At what biaxial strain in the (001) plane is the mean nearest-neighbour distance of AlGaAsP (Pmm2) equal to 2.3993 Å, within 0.0010 Å? We answer with GFN1-xTB runs in tblite 0.8.0. The search is restricted to -3, -2, -1 and 0 %, since no other settings can be run.

We begin at 0 % and obtain 2.4063 Å. So far the result is too high, and stretching a crystal usually moves its atoms apart. This points to -1 %, which gives 2.3986 Å. This is within the tolerance, and the search stops here, after two runs.